The aim is a crystal among 10 crystals of space group Pnnm whose maximum zone-centre phonon frequency without LO shift is 428 cm⁻¹, within 20 cm⁻¹. The maximum zone-centre phonon frequency without LO shift is obtained with MACE-MPA-0 in MACE for one candidate after another. Below is the mean nearest-neighbour distance of each candidate, taken from earlier calculations.

\begin{tabular}{lr}
\hline
candidate & mean nearest-neighbour distance (Å) \\
\hline
LaAuO2 & 2.13 \\
FeP2 & 2.22 \\
CuAuSn2 & 2.72 \\
MgSi2B2 & 2.11 \\
LaAuSe2 & 2.61 \\
Mg3B2Se6 & 2.17 \\
RuP2 & 2.28 \\
LaAuS2 & 2.48 \\
OsAs2 & 2.45 \\
FeS2 & 2.22 \\
\hline
\end{tabular}

Earlier data on crystals of space group Pnnm show that the maximum zone-centre phonon frequency without LO shift is mostly lower where the mean nearest-neighbour distance is larger. This holds for crystals of space group Pnnm and directs the search.

For OsAs2, the first candidate, the maximum zone-centre phonon frequency without LO shift comes out as 297 cm⁻¹. The target lies above this value, so RuP2, at a smaller mean nearest-neighbour distance of 2.28 Å, is calculated next: 419 cm⁻¹. This is the crystal sought. The search took two runs.